### Finding the right biaxial strain in the (0001) plane for the density of Co (hcp)

You wanted to know what biaxial strain in the (0001) plane brings the density of Co (hcp) to 8.730 g/cm³, give or take 0.020 g/cm³. I ran SevenNet-0 calculations in SevenNet 0.13.0 to find out. The set-up only allows runs at 0, +1.2, +2.4 and +3.6 %, so I can't check any intermediate values.

I started at 0 %, which gave 9.079 g/cm³.

So far the value had come out too high. As stretching a crystal usually lowers its density, the sensible next step was +2.4 %, and that run gave 8.736 g/cm³. That falls within the tolerance, so no further runs were needed.